The question is at what biaxial strain in the (0001) plane the density of MoSeS (P-6m2) reaches 6.05 g/cm³, to within 0.01 g/cm³. It is answered by calculations with PBE+D3(BJ) in VASP 6.6.1. Only -0.75, 0, +0.75 and +1.5 % are on offer as run settings.

First run at 0 %: 6.20 g/cm³. Current result too high. Physically, stretching a crystal usually lowers its density. That points towards +1.5 %, which returns 6.05 g/cm³. This meets the target of 6.05 g/cm³ to within the tolerance, and the search ends.